At which biaxial strain in the (001) plane does the mean nearest-neighbour distance of In4SbP3 (P-43m) come to 2.629 Å, within 0.002 Å? We settle this by calculations with PBEsol in VASP. Calculations are available only at the following settings: 0, +1.5, +3 and +4.5 %.

Starting at 0 %, the result is 2.597 Å. The value so far is too low. Since stretching a crystal usually moves its atoms apart, the next setting to try is +1.5 %, which gives 2.607 Å. A linear estimate from the last two points puts the target near +4.8 %, so we run at +4.5 %, the closest setting, and obtain 2.629 Å. With that, the target is met within the tolerance, and the search ends.